# Tuning the mean nearest-neighbour distance of RbLuAsI (R3m) by pressure

Question: at which pressure does the mean nearest-neighbour distance of RbLuAsI (R3m) reach 3.0264 Å, within 0.0050 Å? Calculations with PBE+D3(BJ) in SIESTA 5.4.2 answer it. Runs can be made only at 0, 1, 2 and 4 GPa. Settings in between cannot be run.

At 2 GPa, the first run gives 2.9883 Å. Because pressure usually brings the atoms closer together and the current value is too low, the next setting to try is 1 GPa. This yields 3.0107 Å.

By a linear estimate the target lies near 0.3 GPa. The nearest setting available is 0 GPa. Result: 3.0349 Å. The target of 3.0264 Å sits between two neighbouring settings, 0 GPa and 1 GPa. Neither result is within the tolerance. The best available choice is 0 GPa, which gives 3.0349 Å. A linear estimate places the target at about 0.4 GPa.